This entry records a search among 9 crystals of two elements for one with a density of 3.232 g/cm³, within 0.100 g/cm³. Candidates are calculated one after another with PBEsol+SOC, using the unnamed plane-wave code.

For each candidate, the mean atomic mass is known in advance:

```
candidate          mean atomic mass (u)
CuI (P4/nmm)                       95.2
CaSe (rock salt)                   59.5
AgBr (rock salt)                   93.9
PtSe2 (CdI2 type)                 117.7
YCu (CsCl type)                    76.2
RbBr (rock salt)                   82.7
CdS (zinc blende)                  72.2
CuI (zinc blende)                  95.2
SrCl2 (fluorite)                   52.8
```

In earlier results for crystals of two elements, those with a higher mean atomic mass have mostly had a higher density. This trend, which holds for crystals of two elements, is used to guide the choice.

Starting with RbBr, the result is 3.418 g/cm³. Since this lies above the target, the next candidate is YCu, with a lower mean atomic mass of 76.2 u. It gives 6.285 g/cm³. For YCu the result moves away from the target, which shows that the mean atomic mass does not decide everything. As the result is too high, the search moves to a lower mean atomic mass, choosing SrCl2 (52.8 u). This gives 3.190 g/cm³. This is the crystal being sought, so the search ends here.